This search goes through 8 films that contain mercury, calculating the electron affinity of each in turn with PBEsol+D3(BJ) in GPAW, until one reaches 3.6 eV within 0.1 eV. Before the calculations, each structure was relaxed with PBE.

Each candidate's band gap, known from earlier calculations, is shown in the table.

| candidate | crystal structure | film | band gap (eV) |
|---|---|---|---|
| Hg3TeSe2(110) | – | 7 Å, Se at the surface | 0.5 |
| ZnHg2SeS2(11-20) | P3m1 | 8.3 Å | 1.0 |
| CdHgTeS(11-20) | P3m1 | 8.9 Å | 1.1 |
| HgTe(110) | – | 7 Å, Te at the surface | 0.7 |
| HgZnTe2(11-20) | R3m | 4.5 Å | 1.7 |
| HgGeAsN(11-20) | P3m1 | 3.9 Å | 1.6 |
| Cd2HgTe2Se(010) | Imm2 | 9.2 Å | 0.9 |
| Hg3TeS2(110) | – | 7 Å, S at the surface | 0.4 |

For films that contain mercury, a larger band gap has mostly gone with a smaller electron affinity in earlier results. The choice is guided by that.

A first calculation, for CdHgTeS(11-20), returns 4.5 eV. With the value too high, HgZnTe2(11-20) is tried next for its larger band gap of 1.7 eV. Result: 3.5 eV. That matches the target of 3.6 eV, so this is the crystal the search was looking for. Total: two runs.